Locating the biaxial strain in the (0001) plane at which SiSn (P6_3mc) attains a given volume per atom

The aim here is to find the biaxial strain in the (0001) plane for which SiSn (P6_3mc) has a volume per atom of 26.400 Å³, within 0.030 Å³, using r2SCAN+D3(BJ)+SOC calculations in the unnamed code. Runs are limited to -1.5, -1, -0.5 and 0 %, and no intermediate settings are available.

We begin at 0 %, which gives 26.840 Å³.

Physically, stretching a crystal usually gives it more volume. As the value so far is too high, the next run was made with −1 %, which yields 26.414 Å³. This agrees with the target of 26.400 Å³ within the tolerance, and the search ends after two runs.